Target: a volume per atom of 13.39 Å³ for SrSnO3 (P4/mbm), within 0.02 Å³. Parameter: biaxial strain in the (001) plane. Method: rigid-ion Morse in LAMMPS. Calculations are available only at the following settings: -0.8, 0, +0.8 and +1.6 %.

Run 1 at +1.6 % gives 13.68 Å³. Stretching a crystal usually gives it more volume, and the value so far is too high. The next run accordingly uses +0.8 % and yields 13.53 Å³. A linear estimate from the last two points puts the target near +0.05 %. The run at 0 %, the closest available setting, gives 13.39 Å³. The result is within the tolerance, so no further runs are needed. Total: three runs.